## Finding a crystal with a chosen band gap among crystals that contain selenium

Here we search among 11 crystals that contain selenium for a band gap of 0.60 eV. A result within 0.10 eV counts as a match. We calculate the candidates one after another with LDA in GPAW. Before these calculations, the crystal structures had been relaxed with r2SCAN. For each candidate, the mean atomic mass is already available. The table below lists it.

| candidate | mean atomic mass (u) |
|---|---|
| CdHg3SeS3 (Amm2) | 111 |
| MgZnSe2 (Cm) | 62 |
| SeO2 (P2_12_12_1) | 37 |
| CdSnSe2 (P4/mmm) | 97 |
| GaHgSe2 (I4/mcm) | 107 |
| ZnCu2PbSe4 (I-42m) | 89 |
| K5LiSe3 (P-62m) | 49 |
| Zn2CdSe3 (P3m1) | 80 |
| ZnCdTeSe (Pmm2) | 96 |
| Ag3PSe4 (Pmn2_1) | 84 |
| Ca2MgSe3 (Cc) | 57 |

Let us use what is already known about crystals that contain selenium. For these crystals, earlier results show that a higher mean atomic mass mostly comes with a smaller band gap, and this helps us decide which candidate to try.

Our first choice is ZnCu2PbSe4, and the calculation gives 0.00 eV.

Too low. So the next pick has a lower mean atomic mass. Zn2CdSe3, with 80 u, gives 0.54 eV.

We can stop here: this crystal meets the target of 0.60 eV.